Strain along [0001] under uniaxial stress required for a target band gap in GeC (P6_3mc)

The question was at which strain along [0001] under uniaxial stress the band gap of GeC (P6_3mc) reached 2.500 eV, within 0.020 eV. It was answered with LMBJ calculations in VASP. The calculations used structures previously relaxed with r2SCAN. Runs were available for -4.5, -3, -1.5 and 0 %, and only for these.

Starting at -1.5 %, the calculation returned 2.878 eV. The first value exceeded the target, and a second run at -4.5 % was needed to find the direction. It gave 2.495 eV. This was within the tolerance, and the search ended after two runs.